### Protocol: setting the minimum direct gap of Zn2SeS (P-4m2) through the biaxial strain in the (001) plane

The aim of this experiment is to find the biaxial strain in the (001) plane at which Zn2SeS (P-4m2) has a minimum direct gap of 2.08 eV, with a tolerance of 0.01 eV. The runs use r2SCAN+D3(BJ) in GPAW. Within this protocol, a run can be made at each of 0, +1.5, +3 and +4.5 %, and at no setting outside this list.

A first calculation at 0 % returns 2.26 eV.

The value obtained at the extreme setting used first is too high. This leaves only the settings on one side to be examined, beginning with +1.5 %, for which the calculation gives 2.19 eV.

A linear estimate from the last two points puts the target near +3.9 %, so the run is made at +4.5 %, the closest setting available, and gives 1.97 eV.

A straight line through the last two runs reaches the target at about +3.0 %. The nearest available setting is +3 %, which gives 2.07 eV.

This is within tolerance: +3 % gives 2.07 eV, close enough to 2.08 eV. That concludes the search after four runs.